**Biaxial strain in the (111) plane required for a given density of InSb (zinc blende)**

Calculations with PBE+D4 in CP2K were used to establish at which biaxial strain in the (111) plane the density of InSb (zinc blende) comes to 5.42 g/cm³, with a tolerance of 0.01 g/cm³. Runs can be carried out at -2, -1, 0, +1 and +2 % and at no other settings.

An initial calculation at 0 % resulted in 5.57 g/cm³. Because stretching a crystal usually lowers its density, a result that is too high indicates on which side the next setting lies. +1 % was therefore run, giving 5.49 g/cm³. Joining the last two results by a straight line puts the target at roughly +1.9 %. At +2 %, the nearest available setting, the result was 5.42 g/cm³. With this result inside the tolerance, the search was concluded after three runs.